This part of the work searches over biaxial strain in the (001) plane for Mg2P2O7 (C2/m) until its density matches 3.095 g/cm³ to within 0.006 g/cm³, using PBEsol calculations in VASP. We can carry out the calculations at -1.6, -0.8, 0, +0.8 and +1.6 %, and at no other settings.

Starting from 0 %, we get 3.147 g/cm³. So far the result is too high. Since stretching a crystal usually lowers its density, we moved to +0.8 % next, and that gave 3.119 g/cm³.

Drawing a straight line through the last two results puts the target near +1.49 %. We ran the closest available setting, +1.6 %, and got 3.091 g/cm³. That is within the tolerance, so the search ends here after three runs.

Below is the complete list of runs, kept in the order they were made.

\begin{tabular}{lr}
\hline
strain (\%) & density (g/cm³) \\
\hline
0 & 3.147 \\
0.8 & 3.119 \\
1.6 & 3.091 \\
\hline
\end{tabular}